Target: a density of 11.708 g/cm³ for LaPt2Si (R-3m), within 0.005 g/cm³. Calculations with PBEsol in VASP 6.6.1 search over strain along [11-20] under uniaxial stress. Available settings for runs: -1, 0, +1 and +2 %, and none in between.

A first calculation at +1 % yields 11.642 g/cm³. So far the result is too low, and stretching a crystal usually lowers its density. The search therefore moves to 0 %: 11.675 g/cm³. On a straight line through the last two points, the target lies at about -1.0 %. A run at the nearest setting, -1 %, gives 11.705 g/cm³. The result lies within tolerance, and the search is complete after three runs.